### Tuning the lattice parameter c of NbMoN2 (P-6m2) through the pressure

We determine, through calculations with PBEsol in the unnamed code, the pressure at which the lattice parameter c of NbMoN2 (P-6m2) equals 5.6506 Å within 0.0020 Å. Because the runs could be performed only at 0, 2.5, 5, 7.5 and 10 GPa, the search for the wanted value is restricted to these settings.

A first calculation at 0 GPa gives 5.6707 Å. The value so far was too high. Because pressure usually shortens the lattice parameters, the next run used 2.5 GPa, which gave 5.6606 Å. Drawing a straight line through the last two results places the target near 5.0 GPa. The run at 5 GPa, the nearest possible setting, gives 5.6514 Å. The value is therefore acceptable, and the search concludes after three runs in total.